Goal: find the share of O replaced by S at which the maximum zone-centre vibration frequency of YCd4SbO4 (P4/mmm) is 499.6 cm⁻¹, give or take 10.0 cm⁻¹. The calculations are done with MACE-MPA-0 in MACE. Runs can only be done at the following settings: 25, 50, 75 and 100 %.

Our first run is at 100 %, with a result of 273.9 cm⁻¹.
With the first run at one end of the range and its value too low, the remaining choices all lie on one side. Running 75 % gives 333.7 cm⁻¹.
From a straight line through the last two points, the target should be at roughly 6 %. At 25 %, the nearest setting, we get 498.8 cm⁻¹.
The target of 499.6 cm⁻¹ is met within the tolerance, and the search ends here.

Below is the complete run log for this search, in the order the runs were made.

```
share replaced (%)  max. vibration at Γ (cm⁻¹)
100                                      273.9
75                                       333.7
25                                       498.8
```